Using WC in GPAW, I searched 8 crystals of space group Pmn2_1 for a band gap of 0.6 eV, within 0.1 eV, one calculation at a time. I used crystal structures that had already been relaxed with r2SCAN.

For every candidate, the mean atomic mass is already known:

```
candidate	mean atomic mass (u)
TaIr2MoSi2	119.6
PtIrSi2	110.9
NiPtGe2	99.8
AlInAsP	61.9
Cd2SeS	84.0
TiWO5	44.5
CoIrSi2	76.8
MgCu2SiSe4	61.9
```

For crystals of space group Pmn2_1, earlier results show a clear tendency: a higher mean atomic mass mostly comes with a smaller band gap. I let this guide the choice. The first candidate is TiWO5, and its band gap comes out as 1.0 eV. The value is too high, so the next candidate has a higher mean atomic mass: AlInAsP, at 61.9 u, giving 1.1 eV. The rule of thumb failed for AlInAsP, whose result moved away from the target. So the mean atomic mass is only part of the picture, and I continued. Since the value is too high, I chose Cd2SeS, with a mean atomic mass of 84.0 u, which is higher. The result is 0.6 eV. That value is what I was looking for, so the search ends with this crystal.